# Uniaxial strain along z required for a target pressure in KBr (rock salt)

The question considered is which uniaxial strain along z brings the pressure of KBr (rock salt) to 0.10 GPa, with a tolerance of 0.03 GPa. It is answered by PBEsol calculations in the unnamed code. The search is restricted to the computed settings, namely -3, -2.5, -2, -1.5, -1, -0.5, +0.5, +1, +1.5, +2, +2.5 and +3 %.

The search begins at −2 %, where the result is 0.36 GPa. As stretching a crystal lowers the pressure in it, and the value obtained so far was too high, the search continued with −1 %. The result was 0.17 GPa.

From the last two points, a linear estimate puts the target at roughly −0.63 %. The nearest setting is −0.5 %, where the result is 0.09 GPa. This is within the tolerance, and the search ends here.